Question: which of 13 sheets that contain tellurium has an energy above the bulk of 0.876 J/m², within 0.020 J/m²? We calculate the energy above the bulk one candidate at a time, using PBE+D3(BJ) in the unnamed plane-wave code. Earlier calculations give the layer spacing of each candidate. The table below lists them.

| candidate | form | layer spacing (Å) |
|---|---|---|
| GaTeCl | 3 layers | 7.1753 |
| PtTeSe | 2 layers | 5.0041 |
| Nb2TeS3 | 2 layers | 6.4025 |
| Bi3SbTe5Se | 3 layers | 10.0880 |
| NbCoTe2 | 2 layers | 7.1169 |
| ZrTi2SnTe8 | 3 layers | 6.4630 |
| ZrTiTe2N | 2 layers | 9.8279 |
| Bi2Sb2Te3Se3 | 2 layers | 9.7517 |
| AlGaTe2 | 2 layers | 8.4217 |
| Cu2TeS | 4 layers | 5.4415 |
| Sb4Te3Se2S | 3 layers | 9.7105 |
| GaTlTeS | 4 layers | 8.2099 |
| ZrHfTe2Se2 | 2 layers | 6.4354 |

For sheets that contain tellurium, earlier results link layer spacing and energy above the bulk. As the layer spacing rises, the energy above the bulk usually falls. The choice follows that link.

Candidate 1 is GaTlTeS. It gives 0.333 J/m². Too low. We move to a smaller layer spacing and try PtTeSe (5.0041 Å). The result is 0.895 J/m². This crystal meets the target of 0.876 J/m² within the tolerance. We stop here, after two runs.